**Identification of a crystal of prescribed elastic constant C11 among crystals of four elements**

The question is which of 11 crystals of four elements has an elastic constant C11 of 65.40 GPa, within 10.00 GPa. Candidates were calculated one after another with PET-OMat-S using UPET 0.3.1. The following table gives the mean nearest-neighbour distance of the candidates, taken from earlier calculations.

| candidate | structure | mean nearest-neighbour distance (Å) |
|---|---|---|
| Sr2CrAuO4 | P4/mmm | 2.25 |
| AlNiCuW | P4mm | 2.53 |
| MnGaNiPt | F-43m | 2.61 |
| Sc2Mn2N3Cl3 | P-6m2 | 2.20 |
| Mg2Hg2TeSe3 | R3m | 2.66 |
| HfTiSnN3 | I4mm | 2.22 |
| ZnFeCuMo | P4mm | 2.59 |
| ZnCd5Se3S3 | P3m1 | 2.56 |
| ZrTi2CN2 | I4mm | 2.12 |
| TiCoCuRu | P4mm | 2.54 |
| Fe7CoNi5Pt | P4mm | 2.50 |

The selection was guided by earlier results for crystals of four elements, in which a larger mean nearest-neighbour distance is mostly accompanied by a lower elastic constant C11.

First, MnGaNiPt was calculated, yielding an elastic constant C11 of 122.60 GPa. As the value exceeded the target, Mg2Hg2TeSe3, whose mean nearest-neighbour distance is larger at 2.66 Å, was calculated next and gave 61.45 GPa. This crystal is thus the one that was looked for, and no further candidates were calculated.